Which of 8 crystals of space group P1 has a minimum direct gap of 1.331 eV, to within 0.100 eV? We calculate the minimum direct gap with rev-vdW-DF2 in VASP 6.6.1, one candidate at a time. The table below lists the mean atomic mass of each candidate, which is already known.

```
candidate	mean atomic mass (u)
P8TeSe11	62.20
H2SeO3	21.50
Ge5Sn3Se8	84.44
H2SO3	13.68
P8Se11O	56.62
TeH2O3	29.60
P8Se11S	57.43
AlIn2Se3	82.26
```

Earlier results for crystals of space group P1 show that those with a higher mean atomic mass mostly have a smaller minimum direct gap. We use this to guide the choice. Starting with AlIn2Se3, we obtain 0.694 eV. We fall short of the target, so the next candidate is P8TeSe11, with a lower mean atomic mass of 62.20 u. Its result is 1.357 eV. This is the crystal we were looking for, and the search ends here after two runs.